Choosing among crystals of space group P6/mmm by elastic constant C33

Which crystal has an elastic constant C33 of 458.7 GPa, within 10.0 GPa? There are 13 crystals of space group P6/mmm to choose from. We calculate the elastic constant C33 for one at a time, with MACE-MPA-0 in MACE 0.3.16. Each candidate's formation energy is known from earlier calculations and is shown in the table.

\begin{tabular}{lr}
\hline
candidate & formation energy (eV/atom) \\
\hline
LaYRu6B4 & -0.4292 \\
BaLi5 & 0.0203 \\
TaMn2B6 & -0.4541 \\
Cs2Zn3SeN2 & -0.1424 \\
EuYAl6Ru4 & -0.5179 \\
NdMn6Si6 & -0.4120 \\
In2Ni3Ag & 0.0339 \\
HfCo6Si6 & -0.5612 \\
LaNi3B2 & -0.3670 \\
NbCo6Ge6 & -0.2238 \\
GaRu3Ge2 & -0.0724 \\
BaGe5 & -0.1559 \\
LaAg3Si2 & -0.1172 \\
\hline
\end{tabular}

What do earlier results tell us? For crystals of space group P6/mmm, the elastic constant C33 is mostly lower when the formation energy is higher. We pick candidates with this in mind.

1. For TaMn2B6, the first candidate, we get 264.9 GPa.
2. We are too low. A crystal with a lower formation energy should help. HfCo6Si6 has −0.5612 eV/atom and gives 464.6 GPa.

So this is the crystal we wanted. The search took two runs.